This record addresses the following question: which of 10 films with (111) faces has a surface energy of 1.72 J/m², within 0.09 J/m²? The surface energy is calculated for one candidate at a time with PBEsol in VASP. Values of mean nearest-neighbour distance from earlier calculations are available for all candidates and are shown here.

\begin{tabular}{lrrr}
\hline
candidate & crystal structure & film & mean nearest-neighbour distance (Å) \\
\hline
AgW3(111) & Cu3Au type & 9.2 Å & 2.71 \\
Mg3Bi(111) & Cu3Au type & 10.5 Å & 3.18 \\
Pd(111) & fcc & 8.9 Å & 2.73 \\
NiCu3(111) & Cu3Au type & 6.1 Å & 2.48 \\
Li2Te(111) & antifluorite & 14.9 Å & 2.76 \\
LuGa3(111) & Cu3Au type & 9.6 Å & 2.87 \\
NiAu3(111) & Cu3Au type & 6.8 Å & 2.73 \\
PtRu3(111) & Cu3Au type & 6.6 Å & 2.60 \\
MnNi3(111) & Cu3Au type & 6.1 Å & 2.45 \\
Li2Se(111) & antifluorite & 13.7 Å & 2.55 \\
\hline
\end{tabular}

The search draws on a tendency seen in earlier results for films with (111) faces, where those with a larger mean nearest-neighbour distance mostly have a lower surface energy.

1. AgW3(111) is taken first. Its surface energy comes out as 2.71 J/m².
2. The value is above the target. Next comes a crystal with a larger mean nearest-neighbour distance: LuGa3(111), at 2.87 Å. Its result is 1.12 J/m².
3. The straight line through the two most recent results reaches the target at a mean nearest-neighbour distance of about 2.81 Å. Li2Te(111), whose mean nearest-neighbour distance of 2.76 Å is nearest, yields 0.27 J/m².
4. Li2Te(111) moved the result away from the target, showing that the mean nearest-neighbour distance is not all that matters. Since the result is below target, Pd(111) is chosen for its smaller mean nearest-neighbour distance of 2.73 Å. It gives 1.71 J/m².

With this result the target of 1.72 J/m² is met within the tolerance, and this crystal is therefore the answer.